The task is to find, among 13 crystals that contain tin, a crystal with a minimum direct gap of 2.083 eV, give or take 0.080 eV. Calculations with LDA, carried out in CP2K, are made for one candidate after another.

The mean atomic mass is already known for every candidate, and the table below lists it.

```
candidate	structure	mean atomic mass (u)
SnSiO4	Pmn2_1	35.1
SnPbTeSe	R3m	133.1
SnPbTe2	R-3m	145.3
KYSn2O6	Amm2	46.1
MgSnO2	Aem2	43.8
ZrSnS4	P3m1	56.4
ZrSnSe3S	Cm	79.8
ZnSnP2	I-42d	61.5
SnO2	Pbcn	50.2
GeSnO2	P4/nmm	55.8
Si3Sn	Pmn2_1	50.7
Si3Sn2	C2/m	64.3
GeSnTeS	R3m	87.8
```

The choice of candidates is guided by what earlier results show for crystals that contain tin, namely that those with a higher mean atomic mass mostly have a smaller minimum direct gap.

For the first candidate, Si3Sn2, the minimum direct gap is found to be 0.335 eV. Being below the target, the result points toward a lower mean atomic mass, so we calculate SnSiO4 (35.1 u) and find 2.307 eV. The linear estimate based on the two most recent results is a mean atomic mass of about 38.4 u. MgSnO2 comes closest among the remaining crystals, at 43.8 u, and gives 1.756 eV. At this point the search comes to an end without finding the crystal it was after. Both the guiding rule and the earlier results indicate a mean atomic mass between 35.1 u and 43.8 u, but among the candidates not yet tried there is none whose mean atomic mass lies between these bounds. The closest of the computed values was that of SnSiO4, namely 2.307 eV.